### Finding the biaxial strain in the (0001) plane that gives NiCuSe2 (P3m1) a chosen in-plane stress

At which biaxial strain in the (0001) plane does the in-plane stress of NiCuSe2 (P3m1) reach 1.2 GPa, within 0.3 GPa? Calculations with PET-OMat-S in UPET 0.3.1 answer this. The choice is limited to -2, -1, +1 and +2 %, since runs are possible only there.

A first run at +2 % yields 2.8 GPa. So far the result is too high, and more stretching needs more tensile stress. The search therefore continues with −1 %, giving −1.5 GPa. A straight line through the last two runs reaches the target at about +0.9 %. The nearest available setting, +1 %, gives 1.4 GPa. This meets the target of 1.2 GPa within the tolerance after three runs.